To find the pressure at which the band gap of Sn3Se4S2 (R3) comes to 1.022 eV, give or take 0.020 eV, I did a series of GLLB-SC runs in GPAW. Structure relaxation was done earlier with PBE+D3(BJ), and I kept those structures here. I have 0, 0.5, 1, 1.5 and 2 GPa to choose from when setting up runs, and nothing in between.

I began with 0 GPa and got 1.280 eV. The next run uses 0.5 GPa and gives 1.163 eV. I chose it because the first run, made at the extreme setting, gave a result that was too high, so only settings on one side were left. Drawing a straight line through the last two results puts the target near 1.10 GPa. So next is 1 GPa, giving 1.056 eV. Still short of the target in the same direction. At 2 GPa the result is 0.902 eV. Since 1 GPa and 2 GPa bracket the target, the next run is at 1.5 GPa, between them, giving 0.966 eV. No available setting hits the target. The results for 1 GPa and 1.5 GPa bracket 1.022 eV, yet both miss the tolerance. I note 1 GPa as the closest, at 1.056 eV, and a linear interpolation puts the target at roughly 1.19 GPa.